# A search among crystals of two elements for a given volume per atom

Which of 15 crystals of two elements has a volume per atom of 22.9 Å³, within 0.8 Å³? To find out, we calculate the volume per atom for one candidate after another with vdW-DF-C09 in SIESTA 5.4.2. For guidance, the table below gives the known mean atomic mass of each candidate.

| candidate | mean atomic mass (u) |
|---|---|
| SiC (zinc blende) | 20 |
| MnCo (WC type) | 57 |
| MoC (WC type) | 54 |
| Ga2Te5 (I4/m) | 111 |
| Mg2Sn (antifluorite) | 56 |
| HgCl2 (R-3m) | 90 |
| RbF (rock salt) | 52 |
| LaAg (CsCl type) | 123 |
| AgPb (CsCl type) | 158 |
| ScIn3 (Cu3Au type) | 97 |
| TaAs2 (I4/mmm) | 110 |
| Zn7Ag (P-6m2) | 71 |
| RuO2 (Pa-3) | 44 |
| InTe (I4/mcm) | 121 |
| PdSe2 (Pa-3) | 88 |

To pick candidates, we rely on what earlier results for crystals of two elements show: those with a higher mean atomic mass mostly also have a larger volume per atom.

1. A first calculation for InTe gives a volume per atom of 31.6 Å³.
2. Because the result is too high, we choose Zn7Ag next, whose mean atomic mass of 71 u is lower. Its value is 13.7 Å³.
3. Fitting a straight line through the two most recent results gives a mean atomic mass of about 97 u, and the nearest remaining candidate, ScIn3 at 97 u, yields 22.3 Å³.

This is the crystal we were looking for, so the search ends here, after three runs.